At which biaxial strain in the (100) plane does the minimum direct gap of GeSnSe2 (Cmc2_1) come to 0.375 eV, within 0.005 eV? Calculations with rev-vdW-DF2, run in Quantum ESPRESSO 7.5, are used to find out. Calculations are available only at 0, +0.8, +1.6 and +2.4 %.

The first run, at 0 %, gives 0.338 eV.

A value below the target from the first run, taken at an end of the range, leaves only one direction open. Next in that direction is +1.6 %, with a result of 0.429 eV.

The last two runs, joined by a straight line, reach the target at approximately +0.65 %. The next run is therefore at +0.8 %, which gives 0.376 eV.

This meets the target within the tolerance, so the search is complete after three runs.